The task is to find, among 13 crystals of four elements, one with a formation energy of -0.86 eV/atom, give or take 0.10 eV/atom. Each candidate is calculated in turn with PBEsol in VASP 6.6.1.

The mean nearest-neighbour distance of every candidate is known from previous calculations. Here they are.

```
candidate   structure  mean nearest-neighbour distance (Å)
MnCdAg2Cl6         R3                                 2.53
LuYAl2O6        P-3m1                                 1.92
Cu2HgGeS4          P1                                 2.27
CdHgAsBr          R3m                                 2.63
InSbTe2Se          Cm                                 2.79
Zn3Hg5Se7S        R3m                                 2.53
CuAgPdSb         P3m1                                 2.67
ScAgSO           P3m1                                 2.21
KLiAgI3          Pmm2                                 2.91
TiMo2CN2        P-6m2                                 2.15
LuMgScO4         I4mm                                 1.92
HfTa3NbC5        I4mm                                 2.22
Al2Ga4As5P         Cm                                 2.42
```

For crystals of four elements, the mean nearest-neighbour distance and the formation energy tend to rise together. Earlier results show that a larger mean nearest-neighbour distance mostly means a higher formation energy. The search follows that hint. The search opens with Cu2HgGeS4. Its formation energy is -0.25 eV/atom. The result is too high. The next pick is TiMo2CN2, with a smaller mean nearest-neighbour distance of 2.15 Å. It returns -0.93 eV/atom. The result falls within the tolerance. This is the crystal the search set out to find.